### A search over strain along [100] under uniaxial stress for the wanted transverse strain of Nb2AsP (Cm)

The goal is a transverse strain of -0.265 % for Nb2AsP (Cm), within 0.050 %. We look for the strain along [100] under uniaxial stress that gives it. The runs use PBE in VASP. There are runs at -2, -1, +1 and +2 %. Those are the only settings we can use.

The search begins at -2 %, which gives 0.555 %. The value came out too high. What we know is that a crystal that is stretched in one direction usually shrinks across it. So -1 % is the sensible next step. It gives 0.285 %. A linear estimate from the last two points puts the target near +1.0 %. We run at +1 %, the closest available setting. That gives -0.252 %. That is close enough to the target. The search took three runs.